**Crystals of space group Pn-3m screened for a target band gap**

The aim is to identify, among 8 crystals of space group Pn-3m, one with a band gap of 0.82 eV (within 0.10 eV), calculating candidates one after another with r2SCAN+D3(BJ) in VASP.

For reference, the table below lists the mean nearest-neighbour distance of all candidates, taken from earlier calculations.

| candidate | mean nearest-neighbour distance (Å) |
|---|---|
| Ag2O | 2.05 |
| SiC2N4 | 1.27 |
| Li2O3 | 1.91 |
| Cu2O | 1.84 |
| Li2O | 1.78 |
| Ag2O3 | 2.17 |
| Cu2O3 | 2.00 |
| In2O | 2.17 |

For crystals of space group Pn-3m, earlier results indicate that the band gap is mostly smaller where the mean nearest-neighbour distance is larger. This relation was used to choose candidates.

1. For SiC2N4, the first candidate, the result is 4.81 eV.
2. The value lies above the target. The search therefore moves to Li2O3, whose mean nearest-neighbour distance of 1.91 Å is larger, and obtains 0.00 eV.
3. The linear estimate based on the last two results is a mean nearest-neighbour distance of about 1.80 Å. Of the candidates not yet calculated, Li2O (1.78 Å) lies nearest and yields 3.30 eV.
4. A straight line through the last two results puts the target at a mean nearest-neighbour distance of about 1.88 Å. Of the remaining candidates, Cu2O comes nearest (1.84 Å) and gives 0.80 eV.

This crystal is therefore the one sought, and the search ends here.